### The ionisation energy of SnS2 (P6_3mc) as a function of number of layers

At what number of layers is the ionisation energy of SnS2 (P6_3mc) equal to 7.330 eV, within 0.005 eV? We settle this with HSE06 calculations in VASP 6.6.1. The crystal structures had been relaxed beforehand, using r2SCAN+D3(BJ). Only the settings 1, 2, 3 and 4 layers can actually be computed here.

At 4 layers, the first result is 7.293 eV. We started at the edge of the range and landed too low. From here the search can only go one way, so we try 2 layers. This gives 7.349 eV.

The target now lies between the results at 2 layers and 4 layers, so we try 3 layers, which lies in between. It gives 7.331 eV. That meets the target, so we stop after three runs.

For reference, every run from this section is collected in the following table, from first to last.

| layers | ionisation energy (eV) |
|---|---|
| 4 | 7.293 |
| 2 | 7.349 |
| 3 | 7.331 |